**Finding a crystal with a chosen mean nearest-neighbour distance among crystals of space group P3m1 that contain tin**

Question: which of 9 crystals of space group P3m1 that contain tin has a mean nearest-neighbour distance of 2.423 Å, within 0.020 Å? The mean nearest-neighbour distance is calculated one candidate at a time with r2SCAN in VASP 6.6.1. Each candidate's mean atomic mass is known in advance, as follows:

```
candidate,mean atomic mass (u)
AgAuSn2,136
Sn3TeSeS,99
Ge5SnTeSe5,84
Si5Ge5Sn2,62
SiGe3Sn2,81
ZrHfSnS6,65
ZrHfSnSe6,96
ZrHfSnO6,54
Si11Sn,36
```

The choice of candidates follows a trend seen earlier for crystals of space group P3m1 that contain tin. Those with a higher mean atomic mass mostly have a larger mean nearest-neighbour distance.

1. The search starts at ZrHfSnO6, which gives a mean nearest-neighbour distance of 2.185 Å.
2. To bring the value up, Ge5SnTeSe5 is chosen for its higher mean atomic mass (84 u). Result: 2.696 Å.
3. A straight line through the last two results puts the target at a mean atomic mass of about 68 u. Nearest remaining: ZrHfSnS6 (65 u), which gives 2.645 Å.
4. The result is too high. Moving to a lower mean atomic mass, Si5Ge5Sn2 at 62 u gives 2.423 Å.

This crystal meets the target within the tolerance. The search stops here.